# Locating the thickness of a film with (110) faces at which ZrN (rock salt) attains a given work function

Calculations with PBEsol in GPAW are used to locate the thickness of a film with (110) faces at which the work function of ZrN (rock salt) reaches 2.95 eV to within 0.02 eV. Runs are limited to 4.8, 6.4, 8 and 9.6 Å, and no intermediate settings are available.

Starting at 9.6 Å, we obtain 2.78 eV.

At the extreme setting used first, the value was too low. Settings on one side are therefore the only ones left, and 6.4 Å was tried next. It gave 3.00 eV.

The runs at 6.4 Å and 9.6 Å fall on either side of the target, so we continue at 8 Å, between them, and find 2.94 eV.

The target value is thus reached within the tolerance, and the search ends at this point.